**Selecting a candidate by density from crystals that contain hydrogen**

This memo reports a search among 11 crystals that contain hydrogen for one with a density of 1.33 g/cm³, to within 0.30 g/cm³. Candidates are calculated one after another with PBEsol using VASP 6.6.1.

Known values of mean atomic mass for all candidates are given in the following table.

```
candidate,structure,mean atomic mass (u)
RbH3O2,P-3m1,20.1
LuH2,fluorite,59.0
SnH2,fluorite,40.2
TmH,rock salt,85.0
NaH,Cmcm,12.0
KAsH6,R-3m,15.0
HF,rock salt,10.0
ScAlH6,R-3m,9.7
H7C2SN,Cc,7.0
LaH3,Fm-3m,35.5
CdH2,fluorite,38.1
```

As earlier results for crystals that contain hydrogen show, a higher mean atomic mass usually means a higher density. Candidates are chosen with this in mind.

Starting with HF gives a density of 3.27 g/cm³. That is too high, so a crystal with a lower mean atomic mass is next: H7C2SN, with a mean atomic mass of 7.0 u. It gives 1.23 g/cm³. Target of 1.33 g/cm³ met. This crystal is the one the search was after.